The question here is the biaxial strain in its plane at which Sb2Se3 (single layer) attains a minimum direct gap of 0.87 eV, within 0.01 eV, and it is answered by calculations with PBE in GPAW. Runs could be performed at -2, -1, 0, +1 and +2 % and at no other settings.

A first calculation at +2 % gives 0.81 eV.

With the first run placed at the extreme end of the range and its result too low, the search could only move in one direction. 0 % was therefore tried next, giving 0.87 eV. At 0 %, with 0.87 eV, the target of 0.87 eV is met.